Among 14 crystals that contain scandium, one with a density of states near the Fermi level of 1.583 states/eV per atom is wanted. Results within 0.050 states/eV per atom count as a match. The density of states near the Fermi level comes from PBEsol calculations in VASP, done for one candidate after another.

The next table shows one value per candidate. It is the volume per atom, taken from earlier calculations.

```
candidate	volume per atom (Å³)
Sc3NiC4 (Immm)	10.9
LaScCoO4 (I4mm)	11.4
NaLi6Sc (R-3m)	21.9
ScAl2InAs4 (I4/mmm)	20.1
BaSc2Zr (P-6m2)	27.9
ScTaGeO (P-6m2)	14.2
La3ScC (Pm-3m)	28.0
ScZn2Ru (Heusler)	14.9
YSc3P4 (R-3m)	19.1
Sc2CoNiO6 (P4mm)	10.5
ScZnAuO4 (R3m)	12.6
ScPb2AsS6 (Fm-3m)	22.0
La2ScFeO6 (P4/mmm)	12.0
YScB2N4 (P4/mmm)	10.7
```

We use a trend to guide the search. For crystals that contain scandium, earlier results link a larger volume per atom to a higher density of states near the Fermi level in most cases.

For the first run, I chose BaSc2Zr. Its calculated density of states near the Fermi level is 1.453 states/eV per atom. Since the value is too low, the search moves to a larger volume per atom. The next candidate is La3ScC, with 28.0 Å³. It gives 1.608 states/eV per atom. The result lies within the tolerance. This crystal is the answer, found after two runs.